The share of Cl replaced by F is sought at which the Debye temperature of KCl (rock salt) comes to 269 K, within 5 K. The Debye temperature is calculated with PBEsol in Quantum ESPRESSO. Only the settings 0, 25, 50, 75 and 100 % are available for calculation.

First result, at 75 %, is 295 K. Since the value is too high and one run cannot show the direction, the next run is at 100 %. It gives 333 K. Estimate (straight line, last two runs): 58 %. Available setting closest to it: 50 %, with 270 K. This is close enough to the target, and the search ends here after three runs.